**Tuning the lattice parameter c of Si3GeO8 (P3) by pressure**

Goal: find the pressure that brings the lattice parameter c of Si3GeO8 (P3) to 8.7276 Å within 0.0030 Å, using r2SCAN+D3(BJ) calculations in VASP. My runs are limited to 0, 1.5, 3 and 6 GPa.

Starting point: 0 GPa, with a result of 8.7393 Å.

The value so far is too high. Since pressure usually shortens the lattice parameters, I moved to 3 GPa, which gave 8.7114 Å.

A linear estimate from the last two points puts the target near 1.3 GPa. I ran the closest setting, 1.5 GPa, and got 8.7257 Å.

That is within tolerance, so I stopped there.